Here we have 12 crystals that contain iron, and we want the one whose transverse speed of sound is 2.139 km/s, within 0.030 km/s. We'll compute transverse speed of sound candidate by candidate with EAM in LAMMPS 22 Jul 2025. What we do know up front is the mean atomic mass of every candidate:

| candidate | mean atomic mass (u) |
|---|---|
| Fe3Pd4Pt (P4/mmm) | 98.54 |
| Fe6CoNi (P4/mmm) | 56.59 |
| Fe3Pd (P-6m2) | 68.49 |
| Fe4NiCu2Pt (Amm2) | 75.53 |
| Fe2Co3Ag3 (P4mm) | 76.51 |
| FeNi2Pt (Pm) | 92.08 |
| Fe3CoNi6Pt2 (Pm) | 80.73 |
| FeCo2Ni (P4mm) | 58.10 |
| Fe2NiPd (Pmm2) | 69.20 |
| Fe2CoNi4Pd (C2/m) | 63.98 |
| FeCoNi4Pt6 (I4/mmm) | 126.67 |
| FeNi6Pt (Cmcm) | 75.39 |

In crystals that contain iron, the trend from earlier results is that the transverse speed of sound is mostly lower where the mean atomic mass is higher. We'll let that guide the choice.

First up is Fe4NiCu2Pt: 1.968 km/s. This is too low. A crystal with a lower mean atomic mass is next. This is Fe3Pd, with a mean atomic mass of 68.49 u. It gives 2.128 km/s. This crystal fits, and the search ends after two runs.